At which share of In replaced by Ga does the band gap of AlIn4As3P2 (Cm) come to 0.543 eV, within 0.040 eV? Calculations with PBEsol in VASP are used to answer this. Calculations are available only at the following settings: 0, 25, 50, 75 and 100 %.

A first calculation at 0 % gives 0.305 eV. The first run used the extreme setting at one end of the available range, and its value was already too low. Only settings on one side of it could therefore raise the value, and the next run used 25 %, which gave 0.372 eV.

A straight line through the last two runs reaches the target at about 89 %. The nearest available setting is 100 %, which gives 1.162 eV. From a straight line through the two latest runs, the target lies at about 41 %. The nearest setting available is 50 %. It gives 0.560 eV. The result agrees with the target of 0.543 eV within the tolerance, so no further runs were made.